The task: find which of 14 lead-doped crystals reaches a substitution energy of 6.65 eV, within 0.30 eV, calculating one candidate at a time with PET-OMat-S+D3(BJ) in UPET.

Known values of distance to the site's neighbours from earlier calculations:

```
candidate     crystal structure                                                                defect  mean distance to neighbours (Å)
AlGa4As5                    I-4                                            Pb-doped, cell of 40 atoms                             2.71
In2O3                       R3m                                            Pb-doped, cell of 35 atoms                             2.15
Rb2SnBr6                  Fm-3m                                            Pb-doped, cell of 36 atoms                             2.73
Al2Ga3In3As8               P3m1                                            Pb-doped, cell of 48 atoms                             2.78
BiSbBr6                      R3                                            Pb-doped, cell of 32 atoms                             3.01
AlIn5As6                     Cm                                            Pb-doped, cell of 48 atoms                             2.72
GaInAsP                    P3m1                                            Pb-doped, cell of 36 atoms                             2.65
AuBr                   P4_2/ncm   Pb-doped, −1.6% biaxial strain in the (001) plane, cell of 32 atoms                             2.95
Ba2AgAuBi2                P-6m2                                            Pb-doped, cell of 24 atoms                             3.05
Al2In3As3P2                 R3m                                            Pb-doped, cell of 30 atoms                             2.68
Al3GaB2N6                    Cm                                            Pb-doped, cell of 36 atoms                             2.11
ZnS                      P6_3mc                                            Pb-doped, cell of 32 atoms                             2.71
MgAlInO4                    R3m                                            Pb-doped, cell of 28 atoms                             2.20
Al2AsP                      R3m  Pb-doped, +0.5% biaxial strain in the (0001) plane, cell of 28 atoms                             2.67
```

Among lead-doped crystals, a larger distance to the site's neighbours mostly goes with lower values of substitution energy, according to earlier results. The search uses this. The first result, for Pb-doped AlIn5As6, is 0.97 eV. That is too low, so a crystal with a smaller distance to the site's neighbours comes next: Pb-doped Al3GaB2N6, with 2.11 Å. It gives 6.94 eV. The search therefore ends here with the crystal sought.